This section determines the strain along [0001] under uniaxial stress at which the uniaxial stress of Ru (hcp) reaches -5.164 GPa, within 0.900 GPa, using EAM calculations in LAMMPS 22 Jul 2025. Calculations are available only at the settings -2, -1, +1 and +2 %.

Starting at -2 %, the calculation returns -10.925 GPa.

The value obtained so far is too low. Since more stretching needs more tensile stress, the next run uses -1 %, which gives -5.385 GPa.

This is within the tolerance, and the search ends after two runs.